I search for the biaxial strain in the (0001) plane that gives Y3TiO6 (P-62m) a mean nearest-neighbour distance of 2.064 Å (tolerance 0.001 Å), calculating with MACE-MPA-0 in MACE. I can only run the calculations at 0, +0.75, +1.5 and +2.25 %.

First run at 0 %: 2.060 Å.

The value so far is too low. Since stretching a crystal usually moves its atoms apart, I moved to +0.75 %, which gives 2.064 Å. That is inside the tolerance, and I need no further runs.